# Search for a target volume per atom among crystals that contain tin

Among 16 crystals that contain tin, a crystal with a volume per atom of 16.517 Å³, within 0.800 Å³, was sought by calculating the volume per atom of one candidate after another with optB86b-vdW in VASP 6.6.1. The following table lists the candidates with their previously known mean atomic masses.

```
candidate          mean atomic mass (u)
Zr2TiSnS8 (C2/m)                  50.46
SnC (wurtzite)                    65.36
SnSe (Pnma)                       98.84
SnBiSbSe4 (R3m)                  109.33
TiSnH6 (Fm-3m)                    21.58
Al3Cu2Sn (Fmm2)                   54.46
SnSeS (P3m1)                      76.58
SnBiSbTe4 (R3m)                  137.12
YSn3 (Cu3Au type)                111.26
Sn2Se3S (Pm)                      84.40
SnO (Pmn2_1)                      67.35
ZnSnTe2 (R3m)                    109.82
AlCu2Sn3 (Fmm2)                   85.03
Ba2RuSnO6 (Fm-3m)                 59.04
Si2Ge2SnC (P3m1)                  55.36
SnO2 (rutile)                     50.24
```

Earlier results for crystals that contain tin show that those with a higher mean atomic mass mostly have a larger volume per atom, and this trend guided the choice.

The initial candidate, AlCu2Sn3, has a calculated volume per atom of 19.467 Å³. The result lies above the target, and the search moves to a lower mean atomic mass. For SnO (67.35 u) the calculation yields 18.642 Å³. Drawing a straight line through the last two points suggests a mean atomic mass of roughly 21.81 u, and TiSnH6, at 21.58 u, is the closest candidate left. Its value is 13.519 Å³. The straight line connecting the two most recent results reaches the target at a mean atomic mass of about 48.36 u, so SnO2, with 50.24 u, is calculated next. It gives 12.376 Å³. With SnO2, the result moved away from the target despite the rule of thumb, a sign that the mean atomic mass does not account for everything. Since the value falls short of the target, the next candidate is SnC, whose mean atomic mass is higher at 65.36 u. Its result is 16.205 Å³. This crystal is therefore the one that was sought, and the search ended there.